At what pressure does the lattice parameter a of HfSe2 (CdI2 type) come to 3.6919 Å, within 0.0030 Å? Calculations with r2SCAN+D3(BJ) in the unnamed plane-wave code answer this. The available settings are limited to 0, 1, 2, 3 and 4 GPa.

The first run, at 0 GPa, gives 3.7515 Å.
Our current value is too high, and pressure usually shortens the lattice parameters. The search therefore moves to 2 GPa, which gives 3.7151 Å.
The last two runs, joined by a straight line, put the target at roughly 3.3 GPa. At 3 GPa, the closest setting to that, the result is 3.6987 Å.
We are heading in the right direction, just not far enough yet. At 4 GPa the result is 3.6832 Å.
No setting reaches the target. The settings 3 GPa and 4 GPa are neighbours, and the target of 3.6919 Å lies between their results, but neither result is within the tolerance. The closer one is 3 GPa, with 3.6987 Å. A straight line between the two results would reach the target at about 3.4 GPa.